The aim is to find the strain along [11-20] under uniaxial stress that brings the volume per atom of AlCu7Ag8 (P3m1) to 15.206 Å³, to within 0.006 Å³. Calculations use PET-OMat-S in UPET. The available settings are -1.5, -0.75, 0, +0.75 and +1.5 %, and runs are limited to these.

First, at 0 %: 15.179 Å³. So far the result is too low. Given that stretching a crystal usually gives it more volume, +1.5 % is the natural next step, and it gives 15.234 Å³. A straight line through the last two runs reaches the target at about +0.74 %. The nearest available setting is +0.75 %, which gives 15.207 Å³. This lies within the tolerance of the target, so the search ends after three runs.